Finding a band gap match among crystals that contain oxygen

Goal: among 9 crystals that contain oxygen, find one with a band gap of 2.26 eV, within 0.10 eV. Band gap is calculated one candidate at a time with LAK in VASP. Earlier calculations supply formation energy for all candidates, listed below.

| candidate | structure | formation energy (eV/atom) |
|---|---|---|
| SrPbO3 | Imma | -1.99 |
| Ba2TiSnO6 | Pmm2 | -3.00 |
| LuScO3 | P3m1 | -3.77 |
| HfWO4 | P4/mmm | -2.70 |
| HfTi2Pb3O9 | P4mm | -2.76 |
| Li2TaNbO6 | Fm-3m | -2.80 |
| KSbO3 | R-3 | -1.92 |
| Cu2WSnO6 | R-3 | -1.65 |
| Zr2HfPb3O9 | P3m1 | -2.87 |

Guide for the selection: in earlier results for crystals that contain oxygen, formation energies and band gaps mostly move in opposite directions. The first crystal calculated is Li2TaNbO6, with a band gap of 2.55 eV. The result is above target, so HfTi2Pb3O9, with a higher formation energy of -2.76 eV/atom, is next. It gives 2.21 eV. That matches the target of 2.26 eV, so this crystal is the answer. Search closed after two runs.